Calculations with PET-OMat-S in UPET determine the biaxial strain in the (11-20) plane at which the volume per atom of Al3NiPt (P3m1) comes to 15.093 Å³, within 0.010 Å³. Settings other than -1.5, -1, -0.5 and 0 % are not available.

The search begins at −1 %, giving 14.913 Å³. Because stretching a crystal usually gives it more volume, a value that is too low calls for a move to −0.5 %. That setting gives 15.005 Å³. A straight line through the last two runs reaches the target at about −0.02 %. The nearest available setting, 0 %, gives 15.096 Å³. The result is within the tolerance, so the search stops here, after three runs.